Here's a search for the biaxial strain in the (001) plane at which Ga7SbAs6 (I-4m2) has a volume per atom of 25.044 Å³ (tolerance 0.040 Å³). All runs are GFN1-xTB, done in tblite 0.8.0. Keep in mind that runs are only possible at -1.6, -0.8, 0, +0.8 and +1.6 %, so the answer has to be one of those settings.

Starting at +1.6 %, the result is 25.143 Å³. The value so far is too high. Since stretching a crystal usually gives it more volume, the next setting to try is 0 %, which gave 24.780 Å³. A straight line through the last two runs hits the target at about +1.16 %. The nearest setting available is +0.8 %, which gives 24.967 Å³. No setting hits the target here. +0.8 % and +1.6 % are neighbours, and 25.044 Å³ lies between their results, but neither lands within the tolerance. The closest is +0.8 %, with 24.967 Å³. A straight line between the two results reaches 25.044 Å³ at about +1.15 %.